Tuning the minimum direct gap of Zn2GaAgO4 (P2/m) by strain along [001] under uniaxial stress

At which strain along [001] under uniaxial stress does the minimum direct gap of Zn2GaAgO4 (P2/m) come to 0.939 eV, within 0.007 eV? We answer this with calculations using PBEsol in VASP. Calculations were possible only at -1.2, 0, +1.2 and +2.4 %.

We start at 0 %, which gives 0.896 eV. Since the value is too low and one run leaves the direction open, we add a run at +2.4 %, giving 0.808 eV. The straight line through the last two points meets the target at roughly -1.2 %. At -1.2 %, the closest available setting, the result is 0.940 eV. Since the result now agrees with the target within the tolerance, no further runs are needed.